Target band gap 0.49 eV, tolerance 0.09 eV, among 10 crystals of space group P1. Calculations one candidate at a time, HSE06 in VASP. The structures used here were first relaxed with r2SCAN.

Each candidate's mean atomic mass is already available:

| candidate | mean atomic mass (u) |
|---|---|
| Li4SiGeS6 | 27 |
| Al2GaInSbN3 | 50 |
| Al4Ga2SbAs3P2 | 55 |
| CdCu2SnTe4 | 109 |
| Al4Cu4Te3SeS4 | 60 |
| AlCuS2 | 39 |
| Ga6In6Sb9AsP2 | 97 |
| ZrHf3Se8 | 105 |
| ZnCu2GeTe2Se2 | 85 |
| Cu2HgSiTe3Se | 102 |

Guide for the search: in crystals of space group P1, earlier results pair a higher mean atomic mass mostly with a smaller band gap. For Al4Ga2SbAs3P2, calculated first, the result is 1.86 eV. Since the value is above the target, ZnCu2GeTe2Se2 follows, with its higher mean atomic mass of 85 u. It gives 0.86 eV. From a linear estimate the target lies at a mean atomic mass of about 96 u. Ga6In6Sb9AsP2, with 97 u, comes nearest of those left and gives 0.43 eV. The target was 0.49 eV, and this crystal meets it. Search stopped after three runs.